Among 12 crystals of three elements, I want the one whose longitudinal speed of sound comes to 5.9 km/s within 0.2 km/s. The longitudinal speed of sound is calculated with SevenNet-0+D3(BJ) in SevenNet 0.13.0, candidate by candidate.

Earlier calculations give the following volume per atom for the candidates:

\begin{tabular}{lrr}
\hline
candidate & structure & volume per atom (Å³) \\
\hline
TaBi3O7 & P-1 & 14.79 \\
Al3InO6 & R3 & 9.52 \\
TiSiO4 & F222 & 16.66 \\
Sc2InN3 & Immm & 11.64 \\
ZrCdO3 & R3c & 13.29 \\
Ru4SiGe3 & R3 & 13.67 \\
NbTlO4 & P2/c & 12.93 \\
Al2InSb3 & Imm2 & 31.03 \\
AlGa4As5 & R3m & 22.87 \\
In4BiSb3 & P-4m2 & 35.88 \\
ScAlO3 & C2/m & 11.33 \\
Zn5SeS4 & Imm2 & 20.11 \\
\hline
\end{tabular}

For crystals of three elements, earlier results suggest that the longitudinal speed of sound is mostly lower where the volume per atom is larger. I pick candidates on that basis.

The first crystal I calculate is Ru4SiGe3, with a longitudinal speed of sound of 4.6 km/s. Since the value is too low, I pick Al3InO6, whose volume per atom is smaller at 9.52 Å³. Result: 8.1 km/s. The linear estimate from the last two results is a volume per atom of roughly 12.13 Å³. The closest remaining candidate is Sc2InN3, at 11.64 Å³. Result: 7.4 km/s. Too high. I switch to a larger volume per atom, choosing ZrCdO3 at 13.29 Å³: 6.2 km/s. No match found. I made four runs in total. The data so far and the search rule suggest the crystal should have a volume per atom from 13.29 Å³ to 13.67 Å³, but every candidate left untried falls outside that range. The closest was ZrCdO3 (6.2 km/s).